Among 11 crystals of space group I4/mmm, the aim is to find one with a density of 5.7 g/cm³, within 0.3 g/cm³, calculating one candidate at a time with r2SCAN in the unnamed plane-wave code. For all candidates, the known mean atomic mass is given in the following table.

| candidate | mean atomic mass (u) |
|---|---|
| Sr2Ti2As2OF2 | 52.8 |
| SrCu2Ge2 | 72.0 |
| HfCo2Ge2 | 88.3 |
| V7Cu | 52.5 |
| LaPt2B2C | 93.8 |
| Ta2AlRu | 122.5 |
| Cr2Tl | 102.8 |
| W2Ge3 | 117.1 |
| InNi2Cu | 73.9 |
| Ca | 40.1 |
| Ru2Ge3 | 84.0 |

Within crystals of space group I4/mmm, earlier results show that the density is mostly higher where the mean atomic mass is higher. This tendency guides the selection. Starting with Ta2AlRu, the calculation gives 12.7 g/cm³. Since the value is too high, a crystal with a lower mean atomic mass is chosen next. This is InNi2Cu, with 73.9 u, and it gives 9.5 g/cm³. To bring the value down, the next candidate is Ca, whose mean atomic mass is lower at 40.1 u. The result is 1.5 g/cm³. From a straight line through the last two points, a mean atomic mass of about 57.8 u should meet the target. The nearest candidate left is Sr2Ti2As2OF2, at 52.8 u, giving 5.0 g/cm³. The result is too low, so the next candidate should have a higher mean atomic mass: SrCu2Ge2, at 72.0 u, which gives 6.5 g/cm³. Taken together, the five runs narrow the expected mean atomic mass of the wanted crystal to the range between 52.8 u and 72.0 u, with 5.7 g/cm³ as the aim. None of the candidates not yet tried lies in that range, so the search stops here. The closest value obtained was 5.0 g/cm³, for Sr2Ti2As2OF2.